The aim is to find the share of Mg replaced by Hf that brings the density of MgB2 (P6/mmm) to 11.268 g/cm³ with a tolerance of 0.400 g/cm³. Calculations are carried out at the PBE level in Quantum ESPRESSO 7.5. The search is restricted to the discrete settings 0, 33.3, 66.7 and 100 %.

The search begins at 33.3 %, where the value is 5.511 g/cm³. The value is too low. Since one run alone does not show which way to proceed, a further run is made at 66.7 %, which yields 8.311 g/cm³. The last step went the right way but stopped short of the target, so 100 % is tried next, returning 11.110 g/cm³. The result agrees with 11.268 g/cm³ to within the tolerance, so the search ends here, after three runs in total.